Among 10 crystals of three elements, a crystal with a minimum direct gap within 0.050 eV of 0.496 eV is sought. Each candidate is calculated in turn with r2SCAN+D3(BJ), using GPAW.

For each candidate, the formation energy from earlier calculations is given in the table.

| candidate | structure | formation energy (eV/atom) |
|---|---|---|
| Mo4Se7S | P3m1 | -0.795 |
| Ga2TeSe | Cm | -0.541 |
| ZnCdSe2 | P3m1 | -0.750 |
| Al2TeSe | P-3m1 | -0.591 |
| Sb4Te3Se3 | Pm | -0.176 |
| MgZnCl4 | P-4m2 | -1.750 |
| HfPt2S6 | P-31m | -0.894 |
| ZnSn2O3 | Cmm2 | -1.303 |
| GeBiTe3 | R-3 | -0.190 |
| W3Se2S4 | Cm | -0.879 |

Since earlier results for crystals of three elements mostly pair a higher formation energy with a smaller minimum direct gap, the candidates are chosen accordingly.

Starting with MgZnCl4, the result is 4.839 eV. The result exceeds the target. The next candidate therefore has a higher formation energy: Sb4Te3Se3 (-0.176 eV/atom), which gives 0.467 eV. This crystal meets the target of 0.496 eV within the tolerance, and the search stops.